The task is to find, among 9 films that contain zinc, a crystal whose electron affinity is 4.13 eV within 0.07 eV. Each candidate is computed in turn with LDA in VASP 6.6.1. All geometries come from an earlier relaxation with PBEsol.

The band gap of each candidate is known from earlier calculations and is listed in the table below.

\begin{tabular}{lrrr}
\hline
candidate & crystal structure & film & band gap (eV) \\
\hline
ZnSe(10-10) & wurtzite & 6.9 Å & 1.8 \\
ZnGeN2(11-20) & R3m & 8.0 Å & 0.5 \\
MgZnO2(10-10) & R-3m & 5.2 Å & 0.6 \\
ZnSnTeC(11-20) & R3m & 3.8 Å & 0.7 \\
MgZnTe2(110) & – & 11 Å, Te at the surface & 2.0 \\
MgZnHgTe3(100) & Imm2 & 11.2 Å & 1.1 \\
Mg3ZnO4(110) & P4/mmm & 10.6 Å & 2.5 \\
ZnSnN2(11-20) & P3m1 & 6.8 Å & 0.2 \\
Zn2SeS(11-20) & P3m1 & 7.8 Å & 2.3 \\
\hline
\end{tabular}

For films that contain zinc, a larger band gap mostly goes with a smaller electron affinity, as earlier results show. We use this to choose.

The first candidate is ZnGeN2(11-20), whose electron affinity comes out as 5.33 eV. To bring the result down, the search picks a crystal with a larger band gap: ZnSe(10-10) (1.8 eV). It gives 4.11 eV. With this crystal the search ends after two runs.